Required pressure for a given lattice parameter a of Li6SeC (P-6m2)

Goal: find the pressure that brings the lattice parameter a of Li6SeC (P-6m2) to 3.99 Å within 0.01 Å, using r2SCAN calculations in GPAW. Runs are available only at 0, 3, 6 and 12 GPa.

Starting point: 0 GPa, with a result of 4.09 Å.

Status: the value is too high. From physics, pressure usually shortens the lattice parameters. I therefore ran 6 GPa next, which returned 3.93 Å.

From the last two runs, a linear estimate points to about 3.7 GPa, so I chose 3 GPa as the nearest available setting. It gives 4.00 Å.

This value is acceptable, and I stopped the search.